Calculations with GFN1-xTB in tblite were used to find the pressure at which the volume per atom of AlP (wurtzite) is 21.5 Å³, within 0.1 Å³. There are no runs outside 0, 2, 4 and 8 GPa, so intermediate settings cannot be checked.

First run, at 2 GPa: 20.9 Å³.
The last value is too low, and pressure lowers the volume per atom. The next setting is therefore 0 GPa, with a result of 21.5 Å³.
The target was 21.5 Å³, and this result is within the tolerance, which ends the search.